This search looks for the pressure at which Cu3Au (Cu3Au type) has a shortest interatomic distance of 2.687 Å, within 0.002 Å. Each run uses PBE in the unnamed plane-wave code. Runs are available only at -2, -1, 0, 3, 7, 15, 30, 50, 75 and 100 GPa.

At 100 GPa, the first run gives 2.409 Å. The last result was too low. The next setting was chosen on the side indicated by a known effect. That effect is that pressure usually brings the atoms closer together. With 7 GPa, the value is 2.634 Å. A straight line through the last two runs reaches the target at about -14.9 GPa. The nearest available setting is -2 GPa. It gives 2.686 Å. The search finished after three runs. The last result is within the tolerance.

All runs are listed below in the order they were made.

| pressure (GPa) | shortest distance (Å) |
|---|---|
| 100 | 2.409 |
| 7 | 2.634 |
| -2 | 2.686 |